We search among 10 crystals that contain molybdenum for one with a formation energy of -0.42 eV/atom within 0.09 eV/atom, computing one candidate at a time with LDA in ABINIT 10.8.3. The following table gives the known mean atomic mass of each candidate:

```
candidate          mean atomic mass (u)
AgMo3 (P4/mmm)                    98.93
HfMoN2 (P-6m2)                    75.61
TaNbMo2 (P4/mmm)                 116.44
CaMo2As2 (I4/mmm)                 76.36
MoS2 (R3m)                        53.36
Ta2MoN3 (P-6m2)                   83.31
AlMo (Cmmm)                       61.47
Mo3P2C (R32)                      60.30
CaMo2PbO8 (I-4)                   47.26
SrMoO4 (I4_1/a)                   41.26
```

For crystals that contain molybdenum, earlier results link a higher mean atomic mass with a higher formation energy in most cases. The next choice relies on this.

1. We start with AlMo. The calculation gives -0.13 eV/atom.
2. Too high. Next comes MoS2, with a lower mean atomic mass of 53.36 u. We obtain -1.10 eV/atom.
3. The last two results define a line that meets the target at a mean atomic mass of roughly 59.05 u. We choose Mo3P2C, with 60.30 u, and get -0.42 eV/atom.

The result lies within the tolerance. We take this crystal as the answer and end the search.